**Which biaxial strain in the (001) plane brings La2MnCoSi2 (P-4m2) to the wanted volume per atom**

I searched for the biaxial strain in the (001) plane at which the volume per atom of La2MnCoSi2 (P-4m2) is 20.41 Å³, give or take 0.02 Å³, using PBE in Quantum ESPRESSO 7.5. Runs are possible at -1, 0, +1 and +2 % and at no setting in between.

I started at 0 %, which gave 20.35 Å³. With the current value too low, and given that stretching a crystal usually gives it more volume, the sensible next step was +2 %. It produced 20.57 Å³. A straight line through the last two runs reaches the target at about +0.5 %. The nearest setting available is +1 %, which gave 20.41 Å³. That was close enough, so the search ended after three runs.

I have put every run mentioned above into the table below, listed in the order they were carried out.

```
strain (%)  volume per atom (Å³)
0                          20.35
2                          20.57
1                          20.41
```